The search covers 13 crystals that contain tin. The goal is an effective hole mass of 0.442 mₑ, within 0.030 mₑ. One by one, candidates get a PBEsol calculation in GPAW.

The minimum direct gap of every candidate is already known from earlier calculations. Here they are.

| candidate | structure | minimum direct gap (eV) |
|---|---|---|
| Cs2SnPbF6 | P4/mmm | 1.738 |
| Tl4SnS4 | P-43m | 1.206 |
| Si5Ge2SnC4 | R3 | 0.617 |
| SnSiO3 | R-3 | 3.022 |
| Si9Sn | I-4 | 1.086 |
| SnPb5Te6 | C2/m | 0.350 |
| CaSnPbCl6 | P312 | 2.784 |
| Si4Ge3Sn | Pmm2 | 0.329 |
| HfSnN2F2 | P-4m2 | 1.680 |
| Si10Ge5Sn | P1 | 0.423 |
| Rb2SrSnIBr5 | Pmmm | 1.128 |
| CdHgSnSe2S2 | C2 | 0.774 |
| HfCd2Cu4SnS8 | Amm2 | 0.387 |

A rule of thumb guides the next pick. In earlier results for crystals that contain tin, those with a larger minimum direct gap mostly have a larger effective hole mass.

1. CdHgSnSe2S2 comes first. It gives 0.268 mₑ.
2. To bring the value up, we need a larger minimum direct gap. Tl4SnS4 has 1.206 eV and gives 0.412 mₑ.

That is close enough to 0.442 mₑ. The search among the crystals ends here.